The task was to identify which of 9 films with (11-20) faces has an electron affinity of 4.259 eV within 0.040 eV. The electron affinity was computed successively for individual candidates with PBE in Quantum ESPRESSO 7.5.

The band gap of each candidate, known from earlier calculations, is listed in the following table.

| candidate | crystal structure | film | band gap (eV) |
|---|---|---|---|
| MgZnSe2(11-20) | P3m1 | 6.2 Å | 2.4 |
| AlAgO2(11-20) | R-3m | 7.3 Å | 1.4 |
| GaCuPCl(11-20) | R3m | 7.7 Å | 1.8 |
| MgZnO2(11-20) | P-6m2 | 7.0 Å | 1.4 |
| Ga2BiAs(11-20) | P3m1 | 6.5 Å | 0.3 |
| ZnSiN2(11-20) | R3m | 9.3 Å | 1.2 |
| Y2O3(11-20) | P-3m1 | 5.5 Å | 2.1 |
| Ga2AsP(11-20) | R3m | 6.0 Å | 0.4 |
| MgZnTe2(11-20) | P3m1 | 8.9 Å | 2.2 |

For films with (11-20) faces, earlier results indicate that the electron affinity is mostly smaller where the band gap is larger. The search made use of this relation. The search started with Y2O3(11-20), whose electron affinity comes out as 1.722 eV. The value lies below the target. The next candidate, Ga2BiAs(11-20), has a smaller band gap of 0.3 eV and gives 4.345 eV. Fitting a straight line to the last two points, the target corresponds to a band gap near 0.4 eV. Ga2AsP(11-20), at 0.4 eV, is the nearest candidate left and yields 4.773 eV. The result for Ga2AsP(11-20) runs counter to the rule of thumb, and the band gap therefore cannot be the only consideration. With the value above the target, the search moved to ZnSiN2(11-20), a crystal with a larger band gap (1.2 eV), which gives 4.259 eV. As this value matches the target within the tolerance, the search ends with this crystal, after four runs in total.